I wanted the biaxial strain in the (001) plane at which Sc3InN4 (Pm-3m) has a density of 5.265 g/cm³, to within 0.010 g/cm³. To find it, I ran LAK in VASP. I have -1, 0, +1 and +2 % to choose from when setting up runs, and nothing in between.

I began with +2 % and got 5.132 g/cm³. The result so far is too low. Since stretching a crystal usually lowers its density, I moved to 0 %, which gives 5.272 g/cm³. That is within the tolerance, so the search ends here.